The question here is at which pressure the volume per atom of Ge3C (R3m) reaches 17.30 Å³, to within 0.09 Å³. We answer it with GFN1-xTB calculations in tblite 0.8.0. Only a fixed set of settings is available for the runs, namely 0, 4, 8 and 12 GPa.

The first run, at 0 GPa, gives 18.61 Å³. The result so far is too high. Since pressure lowers the volume per atom, the next setting should lie on the side that corrects this, so we ran 4 GPa, which gave 17.88 Å³. A linear estimate from the last two runs puts the target at roughly 7.2 GPa. The nearest setting available is 8 GPa, and the run there yields 17.26 Å³. This meets the target within the tolerance, and the search stops here. All together, three runs were made.